Si3Ge7 (R3m): adjusting pressure to obtain a required minimum direct gap

The minimum direct gap of Si3Ge7 (R3m) is to be brought to 0.50 eV, within 0.01 eV, by adjusting the pressure. All runs use PBE in Quantum ESPRESSO. Results can be obtained at 0, 0.5, 1 and 2 GPa. Intermediate or additional settings are not available.

The first run, at 0 GPa, gives 0.39 eV.
An extreme setting was used for the first run, and the resulting value fell short of the target. The remaining settings all lie on one side of it. Of these, 0.5 GPa came next and gave 0.42 eV.
A linear estimate from the last two results places the target near 1.83 GPa. At 2 GPa, the closest setting available, the value is 0.50 eV.
With this result inside the tolerance, the search stops.